# The density of Hf4CN3 (I4/mmm) as a function of pressure

Using MACE-MPA-0 in MACE, we looked for the pressure at which the density of Hf4CN3 (I4/mmm) comes to 14.062 g/cm³, allowing a deviation of 0.030 g/cm³. The available runs are restricted to 0, 4, 8, 12 and 16 GPa, and intermediate settings were not computed.

The search began at 0 GPa, where the value is 13.546 g/cm³.
So far the result is too low. Because pressure raises the density, the search continued with 4 GPa and obtained 13.723 g/cm³.
A straight line through the last two runs reaches the target at about 11.7 GPa. The nearest available setting is 12 GPa, which gives 14.055 g/cm³.
This lies within the tolerance around the target of 14.062 g/cm³, so the search ends after three runs.

The table below lists all runs described above, in the order in which they were made.

```
pressure (GPa)  density (g/cm³)
0                        13.546
4                        13.723
12                       14.055
```